Using r2SCAN in VASP 6.6.1, we calculate the ionisation energy of 14 films with (001) faces one by one until a value of 7.245 eV, within 0.100 eV, is found.

The mean nearest-neighbour distance of each candidate is known from earlier calculations and is listed below.

```
candidate     crystal structure    film  mean nearest-neighbour distance (Å)
CaCl2(001)                 Pnnm   8.2 Å                                2.646
Sc2AlN3(001)               C2/m  17.7 Å                                2.085
OsS2(001)                  Pa-3  11.2 Å                                2.254
TiO2(001)                  C2/m   6.3 Å                                1.859
AgReO4(001)              I4_1/a   8.7 Å                                1.874
Na3SbS4(001)              I-43m  14.2 Å                                2.558
YAsO4(001)               I4_1/a   8.4 Å                                1.803
MgF2(001)                rutile   7.5 Å                                1.909
GeO2(001)              P4_12_12   5.4 Å                                1.697
BaMoS4(001)              I4_1/a   8.1 Å                                2.346
HfTiO4(001)                C2/m  12.9 Å                                1.898
SnS2(001)                 Fd-3m   5.3 Å                                2.474
BeO(001)               P4_2/mnm   5.4 Å                                1.551
AgCl(001)             rock salt  21.8 Å                                2.755
```

Earlier results for films with (001) faces show that those with a larger mean nearest-neighbour distance mostly have a lower ionisation energy. This guides the choice of candidates.

As the first candidate, Sc2AlN3(001) has an ionisation energy of 3.656 eV. Since the result falls short of the target, the next candidate has a smaller mean nearest-neighbour distance. This is BeO(001) (1.551 Å), which gives 7.377 eV. The linear estimate from the last two results places the target near a mean nearest-neighbour distance of 1.570 Å. The closest remaining candidate is GeO2(001), at 1.697 Å, which yields 8.376 eV. The result for GeO2(001) moved away from the target, against the rule of thumb, so the mean nearest-neighbour distance is not the only factor. The search continues. Being above the target, the result calls for a larger mean nearest-neighbour distance. The next candidate, HfTiO4(001) at 1.898 Å, gives 7.001 eV. Drawing a straight line through the last two points gives a mean nearest-neighbour distance of about 1.862 Å for the target. TiO2(001), with 1.859 Å, is the nearest of those left and gives 7.189 eV. This crystal is therefore the one sought, found after five runs.